Which strain along [100] under uniaxial stress yields the wanted band gap for Ga4InP5 (Imm2)

Runs with PBE0@PBE in GPAW search for the strain along [100] under uniaxial stress that brings the band gap of Ga4InP5 (Imm2) to 2.57 eV, within 0.02 eV. Structures come from an earlier relaxation with PBE. Runs are possible only at 0, +1.5, +3 and +4.5 %.

The first run, at 0 %, gives 2.64 eV. Already at an end of the range, the first run gave a value that is too high. That leaves settings on one side only. Next is +1.5 %, which gives 2.56 eV. That is within the tolerance of the target, so the search ends. Exactly 2.57 eV lies at about +1.31 %, interpolating between runs.